The question is which strain along [001] under uniaxial stress gives ZrWC2 (Pmm2) a volume per atom of 11.773 Å³, within 0.010 Å³. Runs at several settings with r2SCAN in GPAW 26.7.0 answer it. For reference, the available settings are -3, -2, -1 and 0 %, and no others.

The search starts at 0 %, with a result of 11.835 Å³. A value that is too high calls for a change of setting, and stretching a crystal usually gives it more volume. The next choice is -2 %, with a result of 11.701 Å³. The last two points define a straight line that meets the target at about -0.9 %. At -1 %, the closest available setting, the value is 11.767 Å³. With this, the target of 11.773 Å³ is reached within the tolerance, and no further runs are needed.

The following table gathers these runs in the sequence in which they were performed.

| strain (%) | volume per atom (Å³) |
|---|---|
| 0 | 11.835 |
| -2 | 11.701 |
| -1 | 11.767 |